For Zn2TeS (P3m1) we are looking for the pressure that gives a basal-plane lattice thermal conductivity at 300 K of 11.1 W/(m K), with a tolerance of 0.1 W/(m K). The calculations use PBEsol in VASP. The list of possible settings is short: 0, 0.5, 1 and 2 GPa. Nothing outside that list can be run.

A first run at 0 GPa gives 10.1 W/(m K). Since the first run sat at one end of the range and its value was already too low, there is only one direction left to go. So we move to 1 GPa, which gives 10.8 W/(m K). That step went the right way but not far enough, so we go on to 2 GPa. It gives 11.1 W/(m K). That is within the tolerance, and the search stops after three runs.